### Finding the biaxial strain in the (001) plane that gives In4Te2SeS (I-4m2) the wanted mean nearest-neighbour distance

For In4Te2SeS (I-4m2), I look for the biaxial strain in the (001) plane that brings the mean nearest-neighbour distance to 2.8493 Å, with a tolerance of 0.0020 Å. Each run is a PBEsol calculation in SIESTA. I can only run the calculation at the following settings: 0, +1.5, +3 and +4.5 %.

I begin at +4.5 %, which gives 2.8268 Å.

At the extreme setting I started from, the result was too low. With just one direction left open, +3 % is next, and it gives 2.8480 Å. This result lies within the tolerance of the target value, so no further run is needed.